Which share of S replaced by Te brings the lattice parameter a of Zn5CdSe3S3 (Cm) to 20.012 Å, give or take 0.060 Å? The calculations below, done with Stillinger-Weber in LAMMPS 22 Jul 2025, settle it. Keep in mind that calculations could only be done for 0, 33.3, 66.7 and 100 %.

Starting at 66.7 %, the result is 20.429 Å. Since the value is too high and a single point gives no direction, I tried 0 % next, which gives 19.612 Å. A straight line through the last two runs reaches the target at about 33 %. The nearest available setting is 33.3 %, which gives 19.993 Å. That matches 20.012 Å within tolerance, so the search is done.